Among 13 crystals that contain titanium, I searched for one with a minimum direct gap within 0.080 eV of 2.236 eV, calculating the candidates one at a time with r2SCAN in VASP.

Earlier calculations give the mean nearest-neighbour distance of all candidates, as listed below.

```
candidate              mean nearest-neighbour distance (Å)
BaTiSi3O9 (P-6c2)                                    1.723
Ti2SnPb3O9 (P4/mmm)                                  2.128
NaTi2BiO6 (P4/mmm)                                   2.080
HfTi3O8 (P2)                                         1.901
TiPdSi (half-Heusler)                                2.532
Hf2TiSiO8 (Pm)                                       1.919
BaTi3Pb2O9 (Cmmm)                                    2.137
La2MgTiO6 (P4/mmm)                                   2.075
Zr3TiO8 (Amm2)                                       2.007
ZrTiGe2O6 (Amm2)                                     1.895
TiO2 (P6_222)                                        1.812
Zr2HfTiO8 (C222)                                     2.012
Ti2SiGeO8 (C2/m)                                     1.843
```

For crystals that contain titanium, earlier results indicate that a larger mean nearest-neighbour distance mostly goes with a smaller value of minimum direct gap, and I chose the candidates with this in mind.

The first candidate is ZrTiGe2O6, and its minimum direct gap comes out as 2.743 eV. Since the result is too high, the next candidate has a larger mean nearest-neighbour distance. I chose Zr2HfTiO8 (2.012 Å), which gives 3.433 eV. Against the rule of thumb, Zr2HfTiO8 took the result further from the target. The mean nearest-neighbour distance alone does not decide the outcome, and the search goes on. Since the result is too high, the next candidate has a larger mean nearest-neighbour distance. I chose TiPdSi (2.532 Å), which gives 1.711 eV. That is too low, so I turned next to a crystal with a smaller mean nearest-neighbour distance: BaTi3Pb2O9, whose mean nearest-neighbour distance is 2.137 Å. It gives 2.171 eV. So this is the crystal that the search was meant to find, reached after four runs.